Here, PBEsol calculations in the unnamed code locate the pressure that gives SrHfAl2O6 (R32) a lattice parameter a of 5.2303 Å to within 0.0020 Å. Runs are possible at 0, 1.5, 3 and 4.5 GPa only.

The initial setting is 4.5 GPa, and the result is 5.2183 Å. The current value is too low. It is known that pressure usually shortens the lattice parameters. This points the search to 3 GPa, and the run there gives 5.2294 Å. This meets the target of 5.2303 Å within the tolerance, so no further run follows.